At what biaxial strain in the (001) plane does the maximum atomic spin moment of MnCoNiPt (Pmmm) come to 3.04 μB? A result within 0.01 μB is accepted, and each run is made with PBEsol in VASP. Calculations can be carried out at the following settings only: -1.5, 0, +1.5 and +3 %.

The first run, at 0 %, gives 2.86 μB.

The value falls short of the target, but one run does not show which way to go. A further run at +3 % is made, and 3.04 μB is obtained. The required value, 3.04 μB, is reproduced within the tolerance, and the search is concluded.